# Which pressure gives Ge2Pb5C3 (P3m1) the lattice parameter a I want

To find the pressure at which the lattice parameter a of Ge2Pb5C3 (P3m1) comes to 3.7794 Å, give or take 0.0020 Å, I did a series of PET-MAD-S 1.6 runs in UPET. The only settings available for runs are 0, 0.5, 1 and 1.5 GPa.

The first run, at 1 GPa, gives 3.7652 Å.

The result so far is too low. Since pressure usually shortens the lattice parameters, I moved to 0.5 GPa, which gives 3.7793 Å. That is close enough to 3.7794 Å, so I ended the search here.